The question is at which share of Te replaced by Se the volume per atom of TaNbTe8 (P422) reaches 28.944 Å³. A tolerance of 0.300 Å³ is allowed. Calculations with PBEsol in Quantum ESPRESSO 7.5 answer it. The search is limited to the settings 0, 37.5, 50, 87.5 and 100 %.

We start at 50 %. The result is 25.383 Å³. The value lies below the target. The direction is not yet known. So we try 87.5 %, which gives 22.837 Å³. The last step went the wrong way. So the next run is at 37.5 %, on the other side. It gives 26.191 Å³. The last step went the right way but not far enough. So the next run is at 0 %, further on. It gives 28.793 Å³. This is within the tolerance. The search ends.